We determine the thickness of a film with (110) faces at which the ionisation energy of InCuSe2 (I-42d) reaches 5.294 eV within 0.009 eV, using LDA calculations in CP2K. Before the present calculations, each structure was relaxed with PBEsol. Within this study, simulations are restricted to 6.1, 8.2, 10.2 and 12.2 Å.

A first calculation at 8.2 Å returns 5.176 eV. This is too low, and one run does not indicate the direction, so a second run at 6.1 Å follows. It gives 5.293 eV. This lies within the tolerance of the target, so the search ends after two runs.